The task is to find the pressure for which the density of In6Se7 (P2_1/m) equals 6.17 g/cm³, allowing 0.02 g/cm³. Runs are done with r2SCAN in VASP. Possible settings for the runs: 0, 1, 2 and 3 GPa only.

The first calculation, at 2 GPa, comes out at 6.29 g/cm³. As the value is too high and pressure raises the density, the search moves to 1 GPa. This gives 6.16 g/cm³. Inside the tolerance, so search finished. Total: two runs.